Films with (001) faces that contain oxygen: screening by ionisation energy

The ionisation energy of 12 films with (001) faces that contain oxygen is calculated one candidate at a time, with PBEsol in Quantum ESPRESSO 7.5, until one comes within 0.1 eV of 4.1 eV. Earlier calculations give the following values of mean nearest-neighbour distance for the candidates.

| candidate | crystal structure | film | mean nearest-neighbour distance (Å) |
|---|---|---|---|
| NbAlO4(001) | C2/m | 6.2 Å | 1.865 |
| ZnO(001) | rock salt | 8.5 Å | 2.121 |
| ZrTiO4(001) | I4_1/a | 5.2 Å | 1.879 |
| GeSnO4(001) | P2_1/c | 7.4 Å | 1.884 |
| Ba2PbO4(001) | I4/mmm | 13.3 Å | 2.300 |
| Sc2SnO5(001) | Cmcm | 10.4 Å | 1.988 |
| TaInO4(001) | P2/c | 10.3 Å | 1.940 |
| GaInO3(001) | C2/m | 5.9 Å | 1.889 |
| Sc2TaNbO8(001) | Immm | 3.4 Å | 2.000 |
| HfTiO4(001) | P2/c | 10.1 Å | 1.940 |
| Hf3Se2O4(001) | – | 8 Å, Se at the surface | 2.155 |
| Sb2O3(001) | Pccn | 5.4 Å | 1.991 |

Among films with (001) faces that contain oxygen, earlier calculations indicate that those with a larger mean nearest-neighbour distance generally have a lower ionisation energy, and the selection was made on this basis.

1. NbAlO4(001) is calculated first and gives 6.9 eV.
2. To lower the result, a candidate with a larger mean nearest-neighbour distance is selected: Ba2PbO4(001) (2.300 Å), giving 4.1 eV.

This crystal is therefore the one sought.